Calculations with PET-MAD-S 1.6 in UPET serve to find the strain along [11-20] under uniaxial stress at which the uniaxial stress of Al2SbAs (R3m) equals −0.943 GPa within 0.200 GPa. Runs could be performed at -2, -1, +1 and +2 % and at no other settings.

The initial run at +1 % yields 0.776 GPa.

The value so far is too high. Since more stretching needs more tensile stress, the next setting is −1 %, which gives −0.855 GPa.

The run at −1 %, with −0.855 GPa, meets the target of −0.943 GPa.